Our aim was to find a candidate among 17 crystals of three elements with a density within 0.400 g/cm³ of 2.410 g/cm³. The calculations were done one crystal at a time in VASP with PBE.

To guide the search, the table shows the known mean atomic mass of each candidate.

```
candidate                  mean atomic mass (u)
FeNi2Pt (Pmm2)                             92.1
CdRh2Pb3 (Fmm2)                           156.6
HfTiS4 (Cmmm)                              59.1
Sc3InB (Pm-3m)                             52.1
AlCo2Si2 (P-3m1)                           40.2
CaPbO3 (cubic perovskite)                  59.1
AlInBi2 (R3m)                             139.9
LiGa2Pt (Heusler)                          85.4
ErPtBi (half-Heusler)                     190.4
Ni2CuIr (P4/mmm)                           93.3
Ga3BiN2 (I-4m2)                            74.4
ScInO3 (R3c)                               41.6
AlGa2P3 (P3m1)                             43.2
Si3Ge5Sn2 (P3m1)                           68.5
Y4P3S (Pm-3m)                              60.1
Mg14SiBi (Amm2)                            36.1
Li2MgSb (P4/mmm)                           40.0
```

For crystals of three elements, a higher mean atomic mass usually goes along with a higher density, based on earlier results. This helped us choose the next candidate.

For Sc3InB, our first candidate, we get a density of 4.191 g/cm³.

The result is too high. Li2MgSb, with a mean atomic mass of 40.0 u, is a candidate with a lower mean atomic mass, and it gives 3.371 g/cm³.

This is too high, so next we tried a crystal with a lower mean atomic mass: Mg14SiBi, whose mean atomic mass is 36.1 u. It gives 2.636 g/cm³.

Since this is within the tolerance of the target, we can stop here.